**Selecting among crystals of space group Pmmn by formation energy**

Which of 11 crystals of space group Pmmn reaches a formation energy of −0.4771 eV/atom, within 0.1000 eV/atom? Candidates are calculated one after another with r2SCAN in VASP.

Earlier calculations give the mean nearest-neighbour distance for each candidate:

| candidate | mean nearest-neighbour distance (Å) |
|---|---|
| InAu3 | 2.92 |
| ZnSnO2 | 2.14 |
| ZrNbC2 | 2.26 |
| MgScTaAs | 2.63 |
| MgCdO2 | 2.14 |
| Nb2O5 | 1.86 |
| ScTaZnAs | 2.61 |
| ZrNbO4 | 2.05 |
| PtRu5 | 2.63 |
| K3AuSi4 | 2.76 |
| ZrTiC2 | 2.22 |

The choice is guided by earlier results for crystals of space group Pmmn: where the mean nearest-neighbour distance is larger, the formation energy is mostly higher as well. The first candidate is MgScTaAs, with a formation energy of −0.1584 eV/atom. To bring the value down, ScTaZnAs (mean nearest-neighbour distance 2.61 Å, so smaller) is tried: −0.4104 eV/atom. That meets the target within the tolerance. This crystal is the one sought, and the search ends here.